# Locating the strain along [11-20] under uniaxial stress at which GeSiC2 (P-6m2) attains a required phonon-limited electron mobility at 300 K along the stress

At which strain along [11-20] under uniaxial stress does the phonon-limited electron mobility at 300 K along the stress of GeSiC2 (P-6m2) come to 244.59 cm²/(V s) within 0.40 cm²/(V s)? This was determined from a series of r2SCAN+D3(BJ) calculations performed with VASP. Mobilities combine HSE06 bands (VASP) with GGA electron–phonon couplings (Quantum ESPRESSO). Runs are available at -1, -0.5, 0, +0.5 and +1 % and at no other settings.

Starting at 0 %, we obtain 236.74 cm²/(V s). As the result lies below the target and one point alone does not show which way to proceed, we tried -0.5 % next, obtaining 230.50 cm²/(V s). A linear estimate based on the last two points places the target near +0.63 %. We therefore ran at +0.5 %, the closest setting available, and obtained 243.80 cm²/(V s). The previous step fell short of the target while moving the right way. The next setting, +1 %, gives 244.84 cm²/(V s). This lies within the tolerance, and the search ends here.